## Finding the strain along [0001] under uniaxial stress that gives WS2 (R3m) a target effective hole mass

At which strain along [0001] under uniaxial stress does the effective hole mass of WS2 (R3m) come to 0.68 mₑ, within 0.01 mₑ? To answer this, GFN1-xTB calculations are run in tblite 0.8.0 at several settings. Only the settings -1, 0, +1 and +2 % can be computed.

The search starts at -1 %, where the result is 0.56 mₑ. Because the first run was made at an extreme setting and came out too low, every remaining choice lies on one side of it. The workflow therefore moves to +1 %, and this run returns 0.64 mₑ. From the last two runs, a linear estimate puts the target at about +2.0 %. The run is made at +2 %, the nearest available setting, and gives 0.68 mₑ. This result is within the tolerance, so the search ends here.